Task: find which of 12 crystals of four elements has a mean nearest-neighbour distance of 3.0726 Å within 0.0200 Å, calculating the mean nearest-neighbour distance with optB88-vdW in CP2K for one candidate at a time. Known mean atomic mass of each candidate:

\begin{tabular}{lrr}
\hline
candidate & structure & mean atomic mass (u) \\
\hline
Al2Au2SeS3 & C2 & 78 \\
Nb2Mo2CN3 & P3m1 & 54 \\
BiSbTe2Se & R3m & 133 \\
NbWSi3Ge & Pm & 72 \\
AlInAsP & P3m1 & 62 \\
ZrTaPb2O6 & P4/mmm & 78 \\
Hf2BrN2Cl & Pmm2 & 83 \\
Zr2TaNbN4 & Pmm2 & 64 \\
AlBPN & Cm & 21 \\
YHfCu2Si4 & P4mm & 63 \\
IrRuSiGe & P4mm & 99 \\
WMoTe2Se2 & P-6m2 & 115 \\
\hline
\end{tabular}

For crystals of four elements, earlier results link a higher mean atomic mass mostly to a larger mean nearest-neighbour distance. The next candidate is picked accordingly. Start with Nb2Mo2CN3: 2.1978 Å. The result is too low. BiSbTe2Se, with the higher mean atomic mass of 133 u, follows and gives 3.0799 Å. The result meets 3.0726 Å within the tolerance, and this crystal is the one looked for.